This section finds the pressure that gives LiSiBO4 (I-4) a maximum zone-centre phonon frequency without LO shift of 974.90 cm⁻¹. The tolerance is 2.00 cm⁻¹. PBEsol calculations in VASP 6.6.1 are used. The available settings are 0, 5, 10 and 15 GPa. No other settings can be run.

At 10 GPa, the first run gives 1003.67 cm⁻¹. Too high. A second run at 0 GPa is needed to see the trend. It gives 976.21 cm⁻¹. The value 976.21 cm⁻¹ at 0 GPa meets the target of 974.90 cm⁻¹. This took two runs.